At which thickness of a film with (0001) faces does the minimum direct gap of AlGaO3 (R-3) reach 3.77 eV, within 0.01 eV? Calculations with PBEsol in Quantum ESPRESSO are used to answer this. Calculations are available at 4.4, 8.8, 13.3 and 17.7 Å and at no other settings.

We begin at 17.7 Å, where the calculation yields 3.80 eV. The first run was placed at one end of the range of settings, and its result came out too high. Only settings on one side are left to try, so the search moves to 13.3 Å, which gives 3.77 eV. This lies within the tolerance of the target, and the search ends after two runs.